The question is which of 9 crystals that contain zirconium has a band gap of 0.88 eV, to within 0.20 eV. The band gap is calculated for one candidate at a time with GPAW 26.7.0 at the PBE level. Structural relaxation had been carried out in advance with PBEsol.

The candidates, together with their mean atomic mass, already known, are set out below.

| candidate | structure | mean atomic mass (u) |
|---|---|---|
| Zr2Ga | I4/mcm | 84 |
| ZrHfSi2O8 | Imm2 | 38 |
| ZrHf3O8 | Pmmm | 63 |
| Zr2HfTiO8 | Pmm2 | 45 |
| ZrCd | P4/nmm | 102 |
| Sr4ZrHf2SnO12 | P2/m | 55 |
| ZrSnSe4 | I-4 | 88 |
| BaZrP2O8 | P-3m1 | 35 |
| Zr2SiGeO8 | I-4 | 34 |

Among crystals that contain zirconium, a higher mean atomic mass has generally gone together with a smaller band gap in earlier results. The search makes use of this. Starting with Sr4ZrHf2SnO12, one obtains a band gap of 4.22 eV. This is too high, so a crystal with a higher mean atomic mass is taken next: ZrCd, whose mean atomic mass is 102 u. It gives 0.00 eV. Joining the last two results by a straight line suggests a mean atomic mass near 92 u. Among those left, ZrSnSe4 (88 u) is the nearest and gives 0.80 eV. The result agrees with the target of 0.88 eV to within the tolerance, so this crystal is the one required.